For AlInAsP (P3m1), we want a volume per atom of 24.78 Å³ (within 0.20 Å³) and ask which share of As replaced by Sb gives it. Calculations with PET-OMat-S in UPET were used to find out. The runs were limited to 0, 33.3, 66.7 and 100 %, so no other settings were available to us.

The first run, at 66.7 %, gives 26.91 Å³.
This is higher than we want, and we need a second point to see which way to go. At 33.3 % we get 25.89 Å³.
The last step went the right way but not far enough, so we went on to 0 %. It gives 24.91 Å³.
We stopped here, since this result is within the tolerance. In total the search took three runs.